Target: a shear modulus of 135.7 GPa, within 5.0 GPa. Candidates: 9 crystals of space group P-43m. Method: PET-OMAD-S in UPET 0.3.1, one calculation at a time. Earlier calculations give the mean nearest-neighbour distance of each candidate:

| candidate | mean nearest-neighbour distance (Å) |
|---|---|
| MgZn3Te4 | 2.6577 |
| InB3N4 | 1.7054 |
| GaIn3As4 | 2.5396 |
| GaIn3Sb4 | 2.7289 |
| GaIn3P4 | 2.4437 |
| Ta3SiC4 | 1.9737 |
| B4As3N | 1.8314 |
| K7NaSe4 | 3.2267 |
| Cd3HgS4 | 2.5257 |

Earlier results for crystals of space group P-43m show a trend. Those with a larger mean nearest-neighbour distance mostly have a lower shear modulus. This guides the choice. Start with Ta3SiC4. Result: 70.0 GPa. Too low. Next comes a crystal with a smaller mean nearest-neighbour distance, InB3N4 (1.7054 Å). Result: 155.9 GPa. A straight line through the last two results puts the target at a mean nearest-neighbour distance of about 1.7685 Å. Of the candidates left, B4As3N comes nearest, at 1.8314 Å. It gives 135.5 GPa. This meets the target: B4As3N, with 135.5 GPa. It took three runs.